At which share of Si replaced by Ge does ZrTi2PdSi4 (Pm) reach a lattice parameter c of 6.6890 Å, within 0.0080 Å? r2SCAN calculations in VASP answer this. The search is restricted to the settings 0, 6.25, 12.5 and 25 %.

A first run at 6.25 % yields 6.5715 Å. Too low, and one run shows no direction, so a second run follows at 12.5 %: 6.6164 Å. The last two runs, joined by a straight line, point to about 22.6 %. At 25 %, the closest available, the result is 6.6873 Å. The result is close enough to 6.6890 Å, so the search is complete after three runs.